### Search over strain along [001] under uniaxial stress for the target mean nearest-neighbour distance of CsLaSn2O6 (P4/mmm)

For CsLaSn2O6 (P4/mmm), the strain along [001] under uniaxial stress is varied until the mean nearest-neighbour distance equals 2.2032 Å within 0.0005 Å. Each run is a PBEsol calculation in VASP 6.6.1. The accessible settings are limited to -1.5, -1, -0.5 and 0 %.

Starting at 0 %, the calculation gives 2.2123 Å. Value so far: too high. Known behaviour: stretching a crystal usually moves its atoms apart. Next setting: −0.5 %, result 2.2092 Å.

By a linear estimate, the target lies at about −1.47 %. Running at the nearest available setting, −1.5 %, gives 2.2030 Å. The run at −1.5 % gives 2.2030 Å, which meets the target of 2.2032 Å. Total: three runs.